Our goal here: a minimum direct gap of 2.84 eV for AlH3 (R-3c), within 0.03 eV, by choosing the right pressure. All runs are done with PBE in GPAW. Runs can only be done at the following settings: 0, 1.5, 3 and 4.5 GPa.

At 0 GPa, our first calculation gives 2.37 eV. The first run used the setting at one end of the range, and its result was too low. That leaves only the settings on one side, so the next run uses 3 GPa, which gives 2.85 eV. This value is close enough to the target, and we stop after two runs.